# Density of YSc2Ga3N6 (C2) as a function of biaxial strain in the (010) plane

For YSc2Ga3N6 (C2), the biaxial strain in the (010) plane is varied until the calculated density equals 5.93 g/cm³ within 0.01 g/cm³. All runs use PBEsol in VASP. Only the following settings can be evaluated: 0, +0.5, +1 and +1.5 %.

The first run, at +1 %, gives 5.89 g/cm³. At this stage the result is too low. It is known that stretching a crystal usually lowers its density. The search therefore moves to +0.5 %, where the value is 5.93 g/cm³. The result is close enough to the target, and the search stops after two runs.